The aim is to find, among 11 cadmium-doped crystals, a crystal whose change in volume per atom is -0.67 %, to within 0.10 %. Candidates are calculated one after the other using r2SCAN in VASP 6.6.1. The distance to the site's neighbours of each candidate comes from earlier calculations and is collected in the following table.

```
candidate   crystal structure                      defect  mean distance to neighbours (Å)
GaIn2Sb3                 Imm2  Cd-doped, cell of 30 atoms                             2.80
TaNbGa6                P4/mmm  Cd-doped, cell of 32 atoms                             2.85
InP               zinc blende  Cd-doped, cell of 32 atoms                             2.56
Li3TlTe3                Pm-3m  Cd-doped, cell of 28 atoms                             2.93
HfSiO4               I4_1/amd  Cd-doped, cell of 36 atoms                             2.32
In7Pd3                  Im-3m  Cd-doped, cell of 40 atoms                             2.82
AlIn4Sb4As                R3m  Cd-doped, cell of 30 atoms                             2.78
AlGaSbAs                 Pmm2  Cd-doped, cell of 32 atoms                             2.69
AlNi7                   Fm-3m  Cd-doped, cell of 32 atoms                             2.56
NaCu2             cubic Laves  Cd-doped, cell of 24 atoms                             2.65
GaInTe2                I4/mcm  Cd-doped, cell of 32 atoms                             2.84
```

In earlier results for cadmium-doped crystals, the ones with a larger distance to the site's neighbours mostly had a smaller change in volume per atom. This serves as a guide for the search.

1. The search starts with Cd-doped NaCu2, which gives 3.28 %.
2. To bring the value down, a crystal with a larger distance to the site's neighbours is needed. Cd-doped Li3TlTe3, with a distance to the site's neighbours of 2.93 Å, gives -1.49 %.
3. From a straight line through the last two points, the target corresponds to a distance to the site's neighbours of roughly 2.88 Å. Among the remaining crystals, Cd-doped TaNbGa6 with 2.85 Å comes closest. It gives 1.28 %.

Here the search comes to an end. Going by the rule that guided it and the results in hand, the crystal being sought would have a distance to the site's neighbours between 2.85 Å and 2.93 Å. None of the candidates still untried falls there. For reference, the closest result was -1.49 %, obtained for Cd-doped Li3TlTe3.